Finding the thickness of a film with (11-20) faces that gives AlGa2InSb4 (P3m1) the ionisation energy we want

Which thickness of a film with (11-20) faces gives AlGa2InSb4 (P3m1) an ionisation energy of 4.89 eV, to within 0.02 eV? We find out by calculating with LDA in CP2K. Before these calculations, we relax the crystal structures with a different method, PBEsol. Here the calculations cover 4.4, 6.6, 8.8 and 11 Å and no other settings.

We begin with 4.4 Å, which gives 5.30 eV. Starting at an end of the range, we get a value that is too high. That leaves one direction to search in. 6.6 Å comes next and gives 5.08 eV. The last step helps but doesn't reach the target, so we continue to 11 Å. That gives 4.90 eV. We are within the tolerance now, so we can stop. In total it takes three runs.

This table collects the runs described above, in the order we did them.

| thickness (Å) | ionisation energy (eV) |
|---|---|
| 4.4 | 5.30 |
| 6.6 | 5.08 |
| 11 | 4.90 |